### Selecting among crystals that contain molybdenum a crystal with a chosen effective hole mass

Our question is which of 8 crystals that contain molybdenum has an effective hole mass equal to 1.009 mₑ, within a tolerance of 0.010 mₑ. We answer it by calculating one candidate at a time, with PBEsol in PySCF. It should be mentioned that the crystal structures were taken from an earlier relaxation with PBE+D3(BJ).

The table below lists the band gap of each candidate, as known from earlier calculations.

| candidate | band gap (eV) |
|---|---|
| W3MoSe4S4 (P3m1) | 0.700 |
| W3MoTe2Se4S2 (Pm) | 0.571 |
| W3MoTeSe4S3 (Pm) | 0.638 |
| W3MoTe3Se4S (Pm) | 0.592 |
| MoS2 (P6_3/mmc) | 0.742 |
| W3MoS8 (P-6m2) | 0.793 |
| W2Mo2SeS7 (P3m1) | 0.600 |
| W3MoTe4Se4 (Pm) | 0.684 |

Within crystals that contain molybdenum, earlier results show that the effective hole mass is mostly smaller when the band gap is larger. This observation guides the choice that follows.

1. We begin with W3MoSe4S4. Its effective hole mass comes out as 0.739 mₑ.
2. The result falls short of the target. Following the rule of thumb, we move to a smaller band gap and calculate W3MoTe3Se4S, whose band gap is 0.592 eV. The result is 1.003 mₑ.

This crystal meets the target within the tolerance, which concludes the search.